**Determination of the strain along [0001] under uniaxial stress required for a target volume per atom in Cu6Hg3As4S12 (R3)**

For Cu6Hg3As4S12 (R3), the strain along [0001] under uniaxial stress required to bring the volume per atom to 19.771 Å³, within 0.010 Å³, was established by a series of PET-MAD-S 1.6+D3(BJ) calculations with UPET 0.3.1. No runs are possible at settings other than -3, -2, -1 and 0 %.

At 0 %, a value of 20.034 Å³ was obtained. The value obtained so far was too high. Since stretching a crystal usually gives it more volume, the search moved to -2 %, which gave 19.854 Å³. The target is reached at about -2.9 % according to a straight line through the last two results. At -3 %, the closest available setting, 19.772 Å³ was found. The target of 19.771 Å³ is thus met within the tolerance, and the search was concluded after three runs.